## Tuning the lattice parameter c of HfSe2 (CdI2 type) by pressure

The aim here is to find the pressure at which HfSe2 (CdI2 type) has a lattice parameter c of 5.828 Å, to within 0.010 Å. The runs were done with vdW-DF-cx in VASP. Bear in mind that we can only look at 0, 1, 2, 3 and 4 GPa, since those are the settings for which runs can be done here.

The search begins at 2 GPa, which gives 5.935 Å. The value so far is too high. Since pressure usually shortens the lattice parameters, the next setting to try is 3 GPa, which gives 5.873 Å. A straight line through the last two runs reaches the target at about 3.7 GPa. The nearest available setting is 4 GPa, which gives 5.825 Å. That meets the target within the tolerance, which ends the search after three runs.